Among 13 crystals that contain rhenium, a crystal with a density of 5.75 g/cm³, within 0.50 g/cm³, was sought. Candidates were calculated one after another using PBE in VASP. Each candidate is listed below with its mean atomic mass, which was known before the search.

| candidate | mean atomic mass (u) |
|---|---|
| LaRe2SiC (Cmcm) | 110.29 |
| SrCaRe2Bi4 (P4mm) | 167.00 |
| Na2ReSe4 (P-62m) | 78.30 |
| ZnRePb2O6 (Fm-3m) | 76.20 |
| Ba2TlReO6 (Fm-3m) | 76.12 |
| MnIn2Ni4Re (P4/mmm) | 88.19 |
| FeCoNiRe (Pmmm) | 89.92 |
| CoReP (Pnma) | 92.04 |
| ReW3 (P4_2/mmc) | 184.43 |
| YOs2ReSi2 (Cmmm) | 118.62 |
| BaReBi2 (I-4m2) | 185.38 |
| Re2MoO9 (Cmmm) | 51.03 |
| NiRe3 (P6_3/mmc) | 154.33 |

Earlier results for crystals that contain rhenium showed that those with a higher mean atomic mass mostly had a higher density. This guided the choice of candidates.

For the first candidate, CoReP, the calculated density was 12.81 g/cm³. The result was above the target, so the next candidate had a lower mean atomic mass. This was Re2MoO9 (51.03 u), which gave 5.62 g/cm³. This crystal was accepted as the one sought, which ended the search.